The task is to find, among 17 crystals of four elements, one with a volume per atom of 14.6 Å³, within 0.5 Å³. Candidates are calculated one after another with PET-OMat-S in UPET 0.3.1.

For all candidates, the mean atomic mass is known in advance:

```
candidate    structure  mean atomic mass (u)
AlGa3P2N2         P3m1                 40.76
CrMoCN            P3m1                 43.49
CaMgHfGe2         Cmmm                 77.63
Sc2AlInN4         R-3m                 35.97
ZrHfV2O8          C222                 41.63
Ni2CuAg3Sn2         Pm                 92.75
Ti2TaNiSi4          Pm                 55.96
Ge4TeSe2S         Pmmm                 76.02
Ge3Sn2Pb2C         R3m                110.22
AlW3Mo2N6           Cm                 71.20
HfNbPC          P4/mmm                 78.60
MnCo2Ni4Ru        Pmm2                 63.58
Sr2ZrTiO6       P4/mmm                 41.03
Sr2NbVO6        P4/mmm                 41.51
CdCo2SnO6           R3                 44.50
Pd3PtSi3Ge          Cc                 83.90
PtGeTeSe        P4/mmm                118.57
```

The choice is guided by earlier results for crystals of four elements, in which a higher mean atomic mass mostly goes with a larger volume per atom.

Starting with CaMgHfGe2, we obtain 20.9 Å³.

Since the result is above the target, the next candidate should have a lower mean atomic mass. We choose CdCo2SnO6 (44.50 u), which gives 10.9 Å³.

From a straight line through the two most recent results, the target corresponds to a mean atomic mass of about 56.76 u. The closest remaining crystal is Ti2TaNiSi4 (55.96 u), with a result of 14.3 Å³.

This crystal therefore meets the target of 14.6 Å³, and the search is complete.